**Finding the share of S replaced by Se that gives BaS (rock salt) a target lattice parameter a**

For BaS (rock salt), I need the share of S replaced by Se that brings the lattice parameter a to 6.5603 Å, within 0.0100 Å. The runs use PBE in GPAW. The available settings are 0, 50, 75 and 100 %, and nothing in between.

I start at 0 %. It gives 6.4438 Å. Since the first run sat at an extreme setting and gave too low a value, only one direction is left to search. The next run used 50 %. It gave 6.5621 Å. That is within the tolerance, so I stop here.